**Finding a wanted volume per atom among crystals of two elements**

The search covers 10 crystals of two elements. The goal is a volume per atom of 17.1 Å³ within 0.4 Å³, calculated for each candidate in turn with PBE in VASP.

For each candidate you already know the mean atomic mass, as listed here.

| candidate | structure | mean atomic mass (u) |
|---|---|---|
| CaO3 | Cu3Au type | 22.02 |
| Pb3O | Im-3m | 159.40 |
| Be3S5 | P6/mmm | 23.42 |
| BiS | Cmcm | 120.52 |
| CuI | NiAs type | 95.22 |
| CaO | P6_3/mmc | 28.04 |
| AlP | CsCl type | 28.98 |
| Sc3Ge5 | Im-3m | 62.25 |
| Zn3Se | P6_3/mmc | 68.78 |
| Ti4W | I4/mmm | 75.06 |

Among crystals of two elements, those with a higher mean atomic mass mostly have a larger volume per atom in earlier results, and this guides our choice.

For CaO3, the first candidate, you obtain 11.7 Å³.

The result lies below the target. You move to a higher mean atomic mass and pick Ti4W (75.06 u), which yields 16.9 Å³.

The value is close enough to 17.1 Å³, so this crystal is the answer.